For TaAs (I4_1md), the question is which biaxial strain in the (001) plane yields a mean nearest-neighbour distance of 2.573 Å within 0.001 Å. Calculations with LDA, carried out in VASP 6.6.1, provide the answer. It should be kept in mind that the calculations were restricted to -2.25, -1.5, -0.75 and 0 %.

The first run, at -0.75 %, gives 2.581 Å. The current value is too high, and the physics offers a clear guide here: stretching a crystal usually moves its atoms apart. Following this, the search turns to -2.25 %, where the value is 2.563 Å. Fitting a straight line to the last two results gives an estimate of about -1.42 %. The nearest available choice is -1.5 %, where the calculation returns 2.573 Å. That result is close enough to the target, so no further runs are needed. In total the search took three runs.